The goal is a crystal with a formation energy of -0.3504 eV/atom, within 0.0800 eV/atom. The candidates are 12 crystals of 5 elements. We compute them one after another with PBE in the unnamed plane-wave code.

The following table lists the volume per atom of every candidate from earlier calculations.

```
candidate,structure,volume per atom (Å³)
Sc8Al2GaInN12,P-1,10.982
ZnCdSn2PbS5,I4mm,23.436
KLiNbSbO6,R3,12.327
FeCoNi2Pd2Pt2,Pmmm,13.541
V2CoNiSiGe,I2_12_12_1,13.848
NaSc3HgSb3As,R3m,32.111
ZrHf6TiC2N6,Pm,11.794
Na12CuAgHg2O8,Amm2,18.690
Mg5ZnAl3GaO12,Cm,10.970
BaLiLaTeO6,F-43m,13.142
YCd4SbSO3,P4mm,20.127
SrZrSnPbO6,I-4,14.058
```

Among crystals of 5 elements, those with a larger volume per atom mostly have a higher formation energy, according to earlier results. The search uses this trend.

Our first candidate, SrZrSnPbO6, yields -2.3378 eV/atom.

Since the value is below the target, we try ZnCdSn2PbS5, with a larger volume per atom of 23.436 Å³. This gives -0.4461 eV/atom.

The result undershoots. A larger volume per atom should help, so we take NaSc3HgSb3As (32.111 Å³). It returns -0.3569 eV/atom.

With this result inside the tolerance, the search identifies this crystal and stops.